The task is to find which of 14 crystals that contain aluminium has a transverse speed of sound of 4.14 km/s, within 0.06 km/s. We calculate the transverse speed of sound one candidate at a time with PBEsol in the unnamed code. Earlier calculations supply the mean nearest-neighbour distance for every candidate. The table collects these values.

\begin{tabular}{lr}
\hline
candidate & mean nearest-neighbour distance (Å) \\
\hline
Al3NiPt (P3m1) & 2.4693 \\
Al4Co2RhRu (I4/mmm) & 2.5002 \\
AlGa2In2P5 (Cm) & 2.3946 \\
AlFe2Sn (Heusler) & 2.5633 \\
Al3As2P (Cmc2\_1) & 2.3975 \\
Lu2AlGaB8 (Amm2) & 1.9515 \\
Al3Cu2Sn (Fmm2) & 2.5781 \\
TaAlRhRu (P4mm) & 2.6075 \\
Al2NiCu (Heusler) & 2.5136 \\
Al2GaAg3Se6 (C2) & 2.4642 \\
Y2ScAlN4 (Cm) & 2.1407 \\
Al2GaB2As5 (Imm2) & 2.2810 \\
AlAgRhRu (F-43m) & 2.6437 \\
AlGa3PN3 (Cm) & 2.0072 \\
\hline
\end{tabular}

Within crystals that contain aluminium, a larger mean nearest-neighbour distance mostly means a lower transverse speed of sound, as earlier results show. This trend steers the selection.

The search begins with Al2GaB2As5. Its transverse speed of sound comes out at 3.47 km/s. The value undershoots, so we select AlGa3PN3, whose mean nearest-neighbour distance of 2.0072 Å is smaller. This gives 4.06 km/s. The linear estimate from the last two results points to a mean nearest-neighbour distance near 1.9701 Å. We take Lu2AlGaB8 (1.9515 Å), the nearest of those left, and get 4.14 km/s. That value meets the target, which identifies this crystal and ends the search.